# Search over biaxial strain in the (0001) plane for a target density in TaMoSe4 (P-3m1)

At what biaxial strain in the (0001) plane does the density of TaMoSe4 (P-3m1) come to 8.037 g/cm³, within 0.020 g/cm³? To answer this, we carried out PBE+D3(BJ) calculations with VASP 6.6.1. Runs could be performed only at -1.5, -0.75, 0, +0.75 and +1.5 %.

The first run, at +0.75 %, gives 7.879 g/cm³.

Our value is too low. We know that stretching a crystal usually lowers its density, so the next setting to try is −0.75 %, and it yields 8.082 g/cm³.

Now the target is enclosed by the runs at −0.75 % and +0.75 %, and the next run is placed between them, at 0 %. It gives 7.978 g/cm³.

The search ends without a setting that satisfies the tolerance. Although the target of 8.037 g/cm³ falls between the results at −0.75 % and 0 %, both miss it by more than the tolerance. The nearer result is that of −0.75 %, at 8.082 g/cm³, and interpolating linearly gives about −0.43 %.